## Search over strain along [0001] under uniaxial stress for a specified mean nearest-neighbour distance of CoSn (P6/mmm)

This entry records a search for the strain along [0001] under uniaxial stress at which CoSn (P6/mmm) has a mean nearest-neighbour distance of 2.538 Å, to within 0.003 Å. All runs use LDA in VASP. Only the settings -3, -1.5, 0, +1.5 and +3 % were available for the calculations.

A first calculation was made at 0 %. It gave 2.556 Å. The present result is too high, and because stretching a crystal usually moves its atoms apart, the appropriate side of the range is clear. The next run, at -1.5 %, returned 2.539 Å. The result agrees with the target of 2.538 Å within the tolerance, so no further runs are needed. The search took two runs.